Finding the share of Rh replaced by In that gives CuRhO2 (R-3m) the wanted lattice parameter b

I need the share of Rh replaced by In at which CuRhO2 (R-3m) has a lattice parameter b of 3.16 Å, with a tolerance of 0.01 Å. To find it I ran PBEsol calculations in VASP at several settings. For this check, calculations are possible at 0, 33.3, 66.7 and 100 % only, and I cannot add intermediate settings.

The first run, at 0 %, gives 3.07 Å.

I began at one end of the available settings. The value was too low, so the only settings left to try were on one side, and I continued with 33.3 %. It gave 3.16 Å. This value is acceptable, and I stopped the search.